Problem: which of 12 crystals that contain gallium has a formation energy of -1.64 eV/atom, within 0.07 eV/atom? The formation energy is calculated with SevenNet-l3i5 in SevenNet, one candidate at a time.

The table gives the volume per atom of the candidates, taken from earlier calculations.

| candidate | volume per atom (Å³) |
|---|---|
| Ca3Ga (Fm-3m) | 30.01 |
| GaInO3 (R-3) | 11.61 |
| Ga2CdO4 (spinel) | 11.95 |
| GaInP2N4O2 (P1) | 12.83 |
| BaCaGaRuO6 (F-43m) | 12.60 |
| GaBSbN (R3m) | 15.11 |
| GaInCu2O5 (P6_3/mmc) | 12.02 |
| Ga2In2SbP3 (R3m) | 25.74 |
| GaNiCuAg (F-43m) | 13.72 |
| Al5GaAs6 (Pm) | 23.66 |
| AlGa5P5N (Cm) | 18.88 |
| LaGaO3 (I4/mcm) | 12.09 |

For crystals that contain gallium, earlier results indicate that the formation energy is mostly higher where the volume per atom is larger. The choice of candidates follows this trend. The search begins with GaInP2N4O2, which gives -0.68 eV/atom. Since the value exceeds the target, we move to a smaller volume per atom and take GaInO3, whose volume per atom is 11.61 Å³. The result is -1.67 eV/atom. The result is within the tolerance, so this is the crystal that was looked for.